In this exercise, the Young's modulus of 13 crystals of three elements is calculated candidate by candidate with PET-OMAD-S in UPET, until one is found at 73.9 GPa within 10.0 GPa. We begin from the values of volume per atom found in earlier calculations, which are given for each candidate in the table.

| candidate | structure | volume per atom (Å³) |
|---|---|---|
| Ca2AgPd2 | Immm | 21.17 |
| TaNbSi | Fmmm | 15.92 |
| VW2N3 | R32 | 9.55 |
| Nb2BAs | P6_3/mmc | 14.61 |
| TiGaN2 | P4/mmm | 9.46 |
| Ga5InP6 | P3m1 | 20.97 |
| Sr2RuH6 | Fm-3m | 11.80 |
| Mg2SnS3 | P-3m1 | 19.54 |
| NaYSe2 | R-3m | 24.96 |
| HfTi3N4 | Pm-3m | 9.90 |
| RbLaS2 | R-3m | 29.73 |
| Ba2SnS3 | P-3m1 | 29.29 |
| Pd6SnPb | Fm-3m | 16.07 |

For crystals of three elements, earlier results indicate that the Young's modulus is mostly lower where the volume per atom is larger. The choice of candidate is guided accordingly.

For Pd6SnPb, the first candidate, the Young's modulus is found to be 151.2 GPa.

As the result is too high, we proceed to Mg2SnS3, whose volume per atom of 19.54 Å³ is larger. The calculation gives 103.4 GPa.

A linear estimate from the last two results places the target near a volume per atom of 21.68 Å³. The closest remaining candidate is Ca2AgPd2, with 21.17 Å³. It yields 66.6 GPa.

This crystal is therefore the one sought, and the search ends here.